Among 9 crystals that contain sulfur, one with an elastic constant C12 of 58.26 GPa within 1.00 GPa is sought. Candidates are calculated one after another using MACE-MPA-0 in MACE. The volume per atom of every candidate is known from earlier calculations and is given in the following table.

```
candidate	structure	volume per atom (Å³)
MgSnPbS3	P3m1	23.37
GeSnS2	R-3m	22.57
Mg3Te2S	I-4m2	30.46
La2TiCoS6	P4/mmm	19.79
KAg2PS4	I-42m	23.42
Mg2Zn2CdS5	R3m	22.58
LiY3Se2S3	P-62m	35.79
MgTi4ZnS8	F-43m	19.13
PtS	P4_2/mmc	19.09
```

Earlier results for crystals that contain sulfur show that those with a larger volume per atom mostly have a lower elastic constant C12. This trend guides the choice of candidates.

GeSnS2 is taken first and gives 39.56 GPa. As the result falls short of the target, the next candidate has a smaller volume per atom. This is PtS, at 19.09 Å³, which gives 58.71 GPa. With its result inside the tolerance, this crystal is the one sought, and no further candidates are examined.